The target was an effective hole mass of 1.58 mₑ for TiSiO4 (Cmmm), within 0.01 mₑ, reached by varying the biaxial strain in the (001) plane. The calculations used LDA in SIESTA. Runs were possible only at -1, -0.5, 0, +0.5 and +1 %.

A first calculation at 0 % returned 1.66 mₑ.

Since the result was too high and the direction was not yet known, a run at +0.5 % was added. It returned 1.74 mₑ.

From a straight line through the last two points, the target lay at about −0.50 %. A run at the nearest available setting, −0.5 %, returned 1.59 mₑ.

The tolerance was met at this point, and the search for 1.58 mₑ was complete.